Searching crystals of three elements for a given maximum zone-centre phonon frequency without LO shift

Task: among 13 crystals of three elements, identify one whose maximum zone-centre phonon frequency without LO shift is 603.3 cm⁻¹ to within 20.0 cm⁻¹. The maximum zone-centre phonon frequency without LO shift is obtained with PET-OMat-S calculations in UPET, one crystal at a time.

The candidates and their bulk moduli, as found in earlier calculations, are given in the table.

| candidate | bulk modulus (GPa) |
|---|---|
| Zn2HgTe3 (P3m1) | 39 |
| FeNiGe2 (Pmn2_1) | 138 |
| KNaGe7 (P3m1) | 38 |
| HfAlB4 (Pmmm) | 199 |
| ZrHf4N5 (Immm) | 251 |
| TaVRh2 (P4/mmm) | 222 |
| MgFePd (Imma) | 102 |
| Zr2Nb3N5 (P-6m2) | 270 |
| Nb2SiC (R-3m) | 179 |
| Mg2SnS3 (P-3m1) | 64 |
| Hg5SeS4 (I-4m2) | 47 |
| MgAlMo4 (C2/m) | 144 |
| CoNiB (Ima2) | 257 |

Among crystals of three elements, a higher bulk modulus has mostly gone with a higher maximum zone-centre phonon frequency without LO shift in earlier results, and we use this to choose.

1. We begin with MgAlMo4, which gives 340.5 cm⁻¹.
2. Below target, so the next candidate has a higher bulk modulus. This is CoNiB, at 257 GPa, giving 505.0 cm⁻¹.
3. Too low. We therefore take Zr2Nb3N5, whose bulk modulus is higher (270 GPa), and obtain 607.2 cm⁻¹.

This is the crystal we were looking for, so the search ends here.